Finding the biaxial strain in the (0001) plane that gives SiC (P-6m2) a target mean nearest-neighbour distance

Calculations with rev-vdW-DF2 in Quantum ESPRESSO 7.5 are used to find out at which biaxial strain in the (0001) plane the mean nearest-neighbour distance of SiC (P-6m2) equals 1.764 Å, to within 0.001 Å. Only the settings -1.5, -1, -0.5 and 0 % can be computed.

A first run is made at -0.5 %. It gives 1.782 Å. So far the value is too high. It is known that stretching a crystal usually moves its atoms apart, and this points to -1.5 % as the next setting. The run there returns 1.764 Å. The search is complete after two runs, because this value is within the tolerance.